## On the pressure required for a given Young's modulus in CaMg2Bi2 (P-3m1)

At which pressure does the Young's modulus of CaMg2Bi2 (P-3m1) reach 65.2 GPa, within 0.7 GPa? This was determined by PET-OMAD-S calculations in UPET 0.3.1. Results can be obtained at 0, 1, 2 and 4 GPa, but not at intermediate or further settings.

A first calculation at 0 GPa gives a value of 58.5 GPa. The value from the first run, taken at an end of the range, was too low. Since the search cannot go further in that direction, it proceeds to 2 GPa, where the value is 67.5 GPa.

The next setting, 1 GPa, lies between 0 GPa and 2 GPa, whose results straddle the target. It gives 63.8 GPa. The target of 65.2 GPa lies between the results for 1 GPa and 2 GPa, which are neighbouring settings, but neither result falls within the tolerance. The closer of the two is 1 GPa, with 63.8 GPa. Linear interpolation between the two results places the target at about 1.4 GPa.

The complete set of runs, in the order in which they were made, is given in the following table.

```
pressure (GPa)  Young's modulus (GPa)
0                                58.5
2                                67.5
1                                63.8
```